The task is to find, among 11 crystals of space group Fm-3m that contain oxygen, one whose lattice parameter a equals 7.723 Å to within 0.020 Å. Candidates are calculated one after another with revTPSS, using VASP. For each candidate, the mean atomic mass is available in advance, as shown here.

```json
[
  {"candidate": "Cs2TaNbO6", "mean atomic mass (u)": 63.6},
  {"candidate": "Rb2TaNbO6", "mean atomic mass (u)": 54.1},
  {"candidate": "Ba2ZrTiO6", "mean atomic mass (u)": 51.0},
  {"candidate": "Ca2NbAlO6", "mean atomic mass (u)": 29.6},
  {"candidate": "Na2TaNbO6", "mean atomic mass (u)": 41.6},
  {"candidate": "K2TaNbO6", "mean atomic mass (u)": 44.8},
  {"candidate": "Ba2CaMoO6", "mean atomic mass (u)": 50.7},
  {"candidate": "Li2TaNbO6", "mean atomic mass (u)": 38.4},
  {"candidate": "Sr2AlBiO6", "mean atomic mass (u)": 50.7},
  {"candidate": "LuYAl2O6", "mean atomic mass (u)": 41.4},
  {"candidate": "Sr2TaAlO6", "mean atomic mass (u)": 47.9}
]
```

The choice of candidates is guided by a trend seen in earlier results for crystals of space group Fm-3m that contain oxygen, in which a higher mean atomic mass is mostly accompanied by a larger lattice parameter a.

1. Beginning with Sr2AlBiO6, the lattice parameter a is found to be 7.995 Å.
2. Too high, then. Moving to a lower mean atomic mass leads to Na2TaNbO6 (41.6 u), for which the calculation returns 7.933 Å.
3. The result exceeds the target, and the search turns to a lower mean atomic mass. The choice is Li2TaNbO6, at 38.4 u, which yields 7.940 Å.
4. The result for Li2TaNbO6 moved away from the target, against the rule of thumb, so the mean atomic mass is evidently not all that counts. The search continues. With the value above the target, Ca2NbAlO6 is chosen for its lower mean atomic mass of 29.6 u. Its result is 7.727 Å.

This crystal is therefore the one sought, and the search ends here.